At which strain along [001] under uniaxial stress does the density of GaIn2N3 (Cm) come to 6.808 g/cm³, within 0.006 g/cm³? I answered this with PET-MAD-S 1.6+D3(BJ) calculations in UPET. Runs can be done at -2.4, -1.2, 0, +1.2 and +2.4 % and at no other setting.

At 0 %, the first run gave 6.779 g/cm³.

The current value is too low. Stretching a crystal usually lowers its density, so I chose -1.2 % as the next setting. It gave 6.808 g/cm³. Since this lies within the tolerance, no further runs were needed. The search took two runs in total.